### The strain along [001] under uniaxial stress that gives Zr3HfTiN5 (Cm) a chosen mean nearest-neighbour distance

This entry finds the strain along [001] under uniaxial stress at which the mean nearest-neighbour distance of Zr3HfTiN5 (Cm) reaches 2.2270 Å, within 0.0004 Å. Calculations with PET-MAD-S 1.6 in UPET supply each value. Runs are possible at -2.4, -1.2, 0, +1.2 and +2.4 % only.

Starting at 0 %, the calculation gives 2.2248 Å. So far the result is too low, and stretching a crystal usually moves its atoms apart. The next run therefore uses +2.4 % and yields 2.2294 Å. A linear estimate from the last two runs puts the target near +1.1 %. The run at +1.2 %, the closest setting available, gives 2.2269 Å. This lies within the tolerance, so the search stops here.